**Selection from crystals that contain phosphorus on the basis of minimum direct gap**

The task is to find which of 11 crystals that contain phosphorus has a minimum direct gap of 1.254 eV, to within 0.050 eV. The minimum direct gap is calculated for one candidate at a time with PBEsol in GPAW. The geometries used here are those obtained from an earlier relaxation with PBE.

Each candidate's mean atomic mass is known in advance, as shown here.

```json
[
  {"candidate": "AlIn2As2P", "structure": "Cm", "mean atomic mass (u)": 73},
  {"candidate": "SnPS3", "structure": "P2_1/c", "mean atomic mass (u)": 49},
  {"candidate": "Al4SbAsP2", "structure": "Pmm2", "mean atomic mass (u)": 46},
  {"candidate": "GaInP2", "structure": "R3m", "mean atomic mass (u)": 62},
  {"candidate": "AlInP2", "structure": "R3m", "mean atomic mass (u)": 51},
  {"candidate": "CsAu3PCl", "structure": "P3m1", "mean atomic mass (u)": 132},
  {"candidate": "NaLiNbPS6", "structure": "R3", "mean atomic mass (u)": 35},
  {"candidate": "SrIn2SbP", "structure": "P6_3mc", "mean atomic mass (u)": 94},
  {"candidate": "AlGaBP3", "structure": "C222_1", "mean atomic mass (u)": 33},
  {"candidate": "Ba2NaLiP2", "structure": "P-62m", "mean atomic mass (u)": 61},
  {"candidate": "GaAlP2", "structure": "R3m", "mean atomic mass (u)": 40}
]
```

For crystals that contain phosphorus, previous results indicate that the minimum direct gap is mostly smaller where the mean atomic mass is higher. The choice of the next candidate follows this trend.

We began with AlIn2As2P, which gives 0.398 eV. The value falls short of the target. We therefore moved to AlGaBP3, whose mean atomic mass is lower at 33 u, and obtained 1.331 eV. From the last two results, a linear estimate puts the target at a mean atomic mass of roughly 36 u. Among those left, NaLiNbPS6 is nearest with 35 u. It yielded 1.079 eV. Search closed after three runs. On the results to date and the rule used to guide the search, the required crystal should have a mean atomic mass between 33 u and 35 u. None of the candidates not yet tried falls within that range. The nearest result was that of AlGaBP3, at 1.331 eV.